The aim of this part was to find the pressure at which the density of MgSnO2 (P4mm) reached 4.4 g/cm³, within 0.1 g/cm³. To answer this, calculations were run with PBE+D3 in SIESTA 5.4.2. For this question, the available settings were 0, 2, 4 and 6 GPa, and each run used one of these values.

At 4 GPa, the first calculation gave 4.7 g/cm³. At this point the value was too high. From physics, pressure raises the density. Following this, 0 GPa was run next and gave 4.2 g/cm³. From a straight line through the two most recent runs, the target lay at about 1.6 GPa. The next run was made at 2 GPa, the nearest available setting, and gave 4.4 g/cm³. Since this lay within the tolerance, no further runs were needed, and three runs had been made in total.